For CsPbI3 (cubic perovskite), the mean nearest-neighbour distance is to reach 3.3297 Å, within 0.0090 Å. The pressure needed for this is found with PBE calculations in Quantum ESPRESSO 7.5. The available runs are limited to 0, 1, 2, 3 and 4 GPa.

The search starts at 0 GPa. This gives 3.4643 Å. The next run uses 2 GPa and gives 3.3463 Å. This choice follows from the last result, which was too high, and from the fact that pressure usually brings the atoms closer together. The value moved toward the target but did not reach it. So the next run is at 3 GPa, further along. It gives 3.3037 Å. Neither 2 GPa nor 3 GPa reaches 3.3297 Å within the tolerance, though the target lies between their results. These two settings are neighbours, so no setting fits. Of the two, 2 GPa is closer, with 3.3463 Å. A straight line through both results meets the target near 2.4 GPa.